Target: a maximum zone-centre phonon frequency without LO shift of 531.1 cm⁻¹ for TiC (rock salt), within 1.0 cm⁻¹. The setting varied is biaxial strain in the (110) plane, and the maximum zone-centre phonon frequency without LO shift is calculated with r2SCAN using the unnamed code. Only the following settings can be checked: -0.8, 0, +0.8 and +1.6 %.

The first run, at 0 %, gives 509.6 cm⁻¹. A second point is needed to find the direction, as the value is too low. At −0.8 % it is 531.3 cm⁻¹. That is within tolerance of the target, so the search stops here.